Target: a band gap of 3.57 eV (tolerance 0.01 eV) for ZnSiN2 (P2_1/c), adjusted through the biaxial strain in the (001) plane. Method: LDA, CP2K. Calculations are available only at -1.5, -1, -0.5 and 0 %.

The initial calculation at 0 % yields 3.50 eV. An end setting was used first and its value is too low. Only one side is left to search, and −1 % comes next, with 3.57 eV. The result agrees with the target of 3.57 eV within the tolerance, so no further runs were made.